For Pt (fcc), we search for the pressure that brings the product of resistivity and mean free path to 3.401 ×10⁻¹⁶ Ω m² within 0.009 ×10⁻¹⁶ Ω m². Each run is a WC calculation in SIESTA. We can run the calculation at 0, 5, 10 and 20 GPa, and at no other setting.

At 0 GPa, the first calculation gives 3.491 ×10⁻¹⁶ Ω m². Because the first run already sat at the end of the range and came out too high, every remaining setting lies on one side of it. We therefore continued with 10 GPa and obtained 3.396 ×10⁻¹⁶ Ω m². This meets the target of 3.401 ×10⁻¹⁶ Ω m² within the tolerance, so no further runs are needed. For reference, interpolating between runs gives about 9.47 GPa as the setting for exactly 3.401 ×10⁻¹⁶ Ω m².